## Searching crystals that contain yttrium for a target band gap

For 9 crystals that contain yttrium, PBEsol calculations in VASP 6.6.1 determine the band gap one crystal at a time until one matches 0.9 eV within 0.2 eV. The table below shows the mean nearest-neighbour distance of each candidate, as found in earlier calculations.

\begin{tabular}{lr}
\hline
candidate & mean nearest-neighbour distance (Å) \\
\hline
Y4S3O3 (Pnc2) & 2.303 \\
Y2ScInN4 (R-3m) & 2.339 \\
Y2MgS4 (spinel) & 2.547 \\
Y3CCl5 (P-62m) & 2.670 \\
YIn3N4 (Cmmm) & 2.324 \\
KYHf2O6 (Amm2) & 2.126 \\
YCrGe3 (P6\_3/mmc) & 2.555 \\
Y6AlGaC2 (P4/mmm) & 2.608 \\
LaLu2YO6 (R32) & 2.175 \\
\hline
\end{tabular}

For crystals that contain yttrium, earlier results link a larger mean nearest-neighbour distance to a smaller band gap in most cases, and the choice of the next candidate follows this trend. The first candidate is LaLu2YO6, with a band gap of 4.0 eV. Since the value is too high, we move to a larger mean nearest-neighbour distance and calculate Y2MgS4 (2.547 Å), which yields 1.7 eV. To bring the value down, the next candidate is Y3CCl5, with a larger mean nearest-neighbour distance of 2.670 Å. It gives 0.9 eV. This is the crystal the search looks for, so the search stops.